To identify a crystal with a density of 6.52 g/cm³ (tolerance 0.20 g/cm³) among 13 crystals that contain silicon, LDA calculations were run in SIESTA 5.4.2 for one candidate at a time.

The search was guided by the known mean atomic mass of each candidate, given in the table below.

| candidate | mean atomic mass (u) |
|---|---|
| HfTiSi2 (Cmmm) | 70.6 |
| LiInSi (half-Heusler) | 49.9 |
| Si7Ge3SnC5 (Pm) | 37.1 |
| Zr5SiN8 (F-43m) | 42.6 |
| Si3Ge2Sn5 (R3m) | 82.3 |
| CoNiIrSi6 (Imm2) | 53.2 |
| HfFeNiSi2 (Cccm) | 69.8 |
| Si3GeSn2C4 (R3m) | 44.2 |
| Si9SnC2 (Cm) | 33.0 |
| Si2Ge3Sn (I-4m2) | 65.5 |
| Si3Ge (R3m) | 39.2 |
| NiWSi4 (C2/m) | 59.1 |
| HfNb3Si4 (Pm) | 71.2 |

Earlier results for crystals that contain silicon showed that those with a higher mean atomic mass mostly had a higher density. This guided the choice of candidates.

A first calculation for HfNb3Si4 yielded a density of 7.75 g/cm³. As the last result was too high, the search moved to a lower mean atomic mass and took NiWSi4 (59.1 u), giving 7.11 g/cm³. A linear estimate from the two most recent results put the target near a mean atomic mass of 47.9 u. The closest remaining candidate was LiInSi, with 49.9 u, which yielded 4.28 g/cm³. According to a linear estimate, the target corresponded to a mean atomic mass of about 57.2 u. The next candidate was CoNiIrSi6 (53.2 u), which gave 6.62 g/cm³. This crystal met the requirement, and the search ended after four runs.